Searching films with (11-20) faces that contain antimony for a specified ionisation energy

Which of 9 films with (11-20) faces that contain antimony has an ionisation energy of 5.137 eV, within 0.010 eV, is determined by calculating the ionisation energy of one candidate at a time with r2SCAN in VASP. Values of band gap for the candidates, as obtained in earlier calculations, are collected below.

```
candidate           crystal structure   film  band gap (eV)
InSb(11-20)                  wurtzite  9.2 Å           1.29
AlGa2Sb3(11-20)                  P3m1  4.4 Å           1.36
AlIn2SbP2(11-20)                P-3m1  3.8 Å           0.18
AlGa4Sb2As3(11-20)                R3m  6.2 Å           0.45
Ga3InSb2As2(11-20)               P3m1  8.6 Å           1.28
Al2InSb3(11-20)                  P3m1  6.7 Å           0.37
Al2GaSb3(11-20)                  P3m1  4.3 Å           1.60
RbSbF6(11-20)                     R-3  3.9 Å           6.55
In5Sb3As2(11-20)                  R3m  6.7 Å           0.57
```

The selection relies on a trend seen in earlier results for films with (11-20) faces that contain antimony: a larger band gap mostly accompanies a higher ionisation energy.

1. The search begins with InSb(11-20), which gives 4.989 eV.
2. As the result lies below the target, AlGa2Sb3(11-20) is chosen next for its larger band gap of 1.36 eV. It yields 5.138 eV.

With this result the target of 5.137 eV is met within the tolerance, and the search among the crystals ends here.